Target: an elastic constant C44 of 125.88 GPa, within 5.00 GPa. Candidates: 15 crystals that contain phosphorus. Each is calculated in turn with PBEsol in VASP 6.6.1. Earlier calculations give the mean nearest-neighbour distance for every candidate. The table lists them.

| candidate | mean nearest-neighbour distance (Å) |
|---|---|
| Ta4NbP5 (P-6m2) | 2.520 |
| Ni2AsP (P-6m2) | 2.352 |
| ZnSnP2 (I-42d) | 2.401 |
| CdPbP2 (I-42d) | 2.568 |
| Al3InP4 (I-42m) | 2.387 |
| ZnGeP2 (I-42d) | 2.336 |
| RbMg4As2P (P4/mmm) | 2.764 |
| LiMgP (half-Heusler) | 2.584 |
| Al2GaP2N (I-4m2) | 2.155 |
| ScGaAsP (P3m1) | 2.433 |
| AlInP2 (P-4m2) | 2.420 |
| ZnAlPS (R3m) | 2.315 |
| SrCuP (P6_3/mmc) | 2.617 |
| Al4InAs3P2 (R3m) | 2.435 |
| B4Sb2AsP (I-42m) | 2.070 |

Earlier results cover crystals that contain phosphorus. Within this group, the elastic constant C44 is mostly lower when the mean nearest-neighbour distance is larger. This trend guides the next choice.

1. The first calculation is for Al4InAs3P2. The result is 33.43 GPa.
2. Since the value is too low, B4Sb2AsP follows. Its mean nearest-neighbour distance of 2.070 Å is smaller. The calculation gives 124.28 GPa.

This crystal is the one sought. The search ends after two runs.